Working out the biaxial strain in the (001) plane needed for a given maximum zone-centre phonon frequency without LO shift in MgO2 (Pa-3)

We wanted to find the biaxial strain in the (001) plane at which MgO2 (Pa-3) had a maximum zone-centre phonon frequency without LO shift of 933.30 cm⁻¹, give or take 1.00 cm⁻¹. For that we ran PBEsol in the unnamed code. Only the settings -4.5, -3, -1.5 and 0 % are admissible for the calculations.

To begin with we ran at -3 %, and the result was 924.93 cm⁻¹. Since the result was too low and one run said nothing about the direction, the next run went at 0 %. It came out at 903.98 cm⁻¹. We drew a straight line through the last two points, which hit the target near -4.2 %. We ran at -4.5 %, the closest setting we had, and got 933.85 cm⁻¹. This was close enough to 933.30 cm⁻¹, so no further runs were needed.

All of the runs from above are collected in the table below, first to last.

| strain (%) | max. phonon at Γ, no LO shift (cm⁻¹) |
|---|---|
| -3 | 924.93 |
| 0 | 903.98 |
| -4.5 | 933.85 |